### Search among films that contain rhodium for a given net spin moment per atom

This search looks for a net spin moment per atom of 0.665 μB, within 0.050 μB, among 11 films that contain rhodium. Each candidate is calculated in turn, using PBE in VASP. Below is the density of states near the Fermi level for each candidate. These values come from earlier calculations.

```
candidate,crystal structure,film,DOS within 0.2 eV of the Fermi level (states/eV per atom)
CuPdRh(0001),–,"14 Å, Cu at the surface",1.53
PdPtRh(0001),–,"14 Å, Pt at the surface",2.02
Co2Rh(010),Immm,3.6 Å,1.27
NiPdRh(0001),–,"14 Å, Ni at the surface",1.91
Co2Rh3Ir(100),–,"13 Å, Co at the surface",1.38
NiRh2(001),–,"12 Å, Ni at the surface",1.66
Co4NiRh2(100),Imm2,5.2 Å,1.30
NiRhIr(0001),–,"13 Å, Rh at the surface",1.45
FeRh(110),CsCl type,12.8 Å,0.92
Pd3Pt5Rh2(101),–,"11 Å, Rh at the surface",1.93
Co5Rh2(111),–,"14 Å, Rh at the surface",1.27
```

For films that contain rhodium, earlier results link the two properties. Those with a higher density of states near the Fermi level mostly have a smaller net spin moment per atom. The next candidate is chosen on this basis.

1. First we calculate CuPdRh(0001). The net spin moment per atom is 0.280 μB.
2. Too low. We pick a candidate with a lower density of states near the Fermi level, Co4NiRh2(100) (1.30 states/eV per atom). The result is 1.388 μB.
3. A straight line through the last two results puts the target at a density of states near the Fermi level of about 1.45 states/eV per atom. Among those left, NiRhIr(0001) comes nearest (1.45 states/eV per atom). It gives 0.418 μB.
4. Linear estimate: a density of states near the Fermi level of about 1.41 states/eV per atom. Nearest remaining candidate: Co2Rh3Ir(100) (1.38 states/eV per atom). Result: 0.679 μB.

This is the crystal the search looked for.